Which of 16 crystals that contain niobium has a density of 4.1 g/cm³, within 0.3 g/cm³? The density is calculated for one candidate at a time with PBE in the unnamed code. For every candidate, the mean atomic mass is known in advance:

```
candidate,structure,mean atomic mass (u)
K2Nb2O,P-3m1,56.0
NbW2,rutile,153.5
NbCd3,Cu3Au type,107.5
NbAs,WC type,83.9
NbH8,I4/mmm,11.2
Nb2PdSe4,C2/m,86.9
NbAl4N3,Im-3m,30.4
Nb2H3,P-3m1,37.8
NaNb,rock salt,57.9
Hf2Nb,cubic Laves,150.0
ZrNbGe2,P6mm,82.3
Nb5N,P-6m2,79.8
Sr2NbH4,I4/mmm,38.9
NaNb2,fluorite,69.6
NbGaSe3,P6/mmm,79.9
NbSnH2,P4/mmm,53.4
```

A guide for the search comes from earlier results for crystals that contain niobium. Within this group, a higher mean atomic mass mostly goes with a higher density.

1. Starting with Sr2NbH4, the calculated density is 3.6 g/cm³.
2. Because the last result falls short of the target, K2Nb2O is taken next for its higher mean atomic mass of 56.0 u. Its result is 3.5 g/cm³.
3. The result for K2Nb2O moved away from the target, against the rule of thumb, so the mean atomic mass is not all that counts. The search continues. Since the value is too low, the next crystal should have a higher mean atomic mass. The choice is NaNb2, at 69.6 u, and it yields 5.5 g/cm³.
4. Joining the last two results by a straight line gives a mean atomic mass of roughly 60.1 u for the target. The nearest candidate left is NaNb (57.9 u), and it gives 4.1 g/cm³.

This value satisfies the tolerance, and the search among the crystals stops with this one.